Among 14 crystals of space group R3m, we look for one with a band gap of 0.73 eV, to within 0.07 eV. Candidates are calculated one after another with PBE+D3(BJ) in CP2K. The geometries are those obtained by relaxing each crystal with PBE.

The table below lists the mean atomic mass of every candidate, known beforehand.

```
candidate    mean atomic mass (u)
AlGa3In3As7                 78.93
InGaZnO4                    44.85
AlGa3In3P7                  56.96
AlGa3In3Sb7                102.35
Li4CuAgP2                   32.64
KBrO3                       33.40
AuSbTe2                    143.48
HgZnTe2                    130.29
In4B3P7                     50.61
Al2Ga3P5                    41.80
GaAlSb2                     85.06
In2TeC                      92.31
Al4GaAs5                    55.23
Al4Ga3As7                   60.11
```

Guide for the search: in earlier results for crystals of space group R3m, a higher mean atomic mass mostly came with a smaller band gap. For the first candidate, AlGa3In3Sb7, the result is 0.00 eV. The result is too low. With a lower mean atomic mass of 78.93 u, AlGa3In3As7 is next and gives 0.00 eV. Too low, so we move to a lower mean atomic mass. For Al4GaAs5, with 55.23 u, the result is 1.13 eV. A straight line through the last two points reaches the target at a mean atomic mass near 63.62 u. Closest among the rest is Al4Ga3As7, with 60.11 u, giving 0.75 eV. This crystal is the one sought, and the search ends.